Finding the strain along [1-100] under uniaxial stress that gives Al2AsP (R3m) the wanted volume per atom

At which strain along [1-100] under uniaxial stress does the volume per atom of Al2AsP (R3m) reach 21.51 Å³, within 0.01 Å³? I ran PBE+D4 calculations in CP2K to find out. Calculations were possible at -1.5, -1, -0.5 and 0 %, and at no other settings.

At 0 % the result is 21.55 Å³.

The value so far is too high. Since stretching a crystal usually gives it more volume, the next run goes to −0.5 %, which gives 21.49 Å³. The target of 21.51 Å³ lies between the results for −0.5 % and 0 %, which are neighbouring settings, but neither result is within the tolerance. The closest is −0.5 %, with 21.49 Å³. A straight line between the two results reaches the target at about −0.33 %.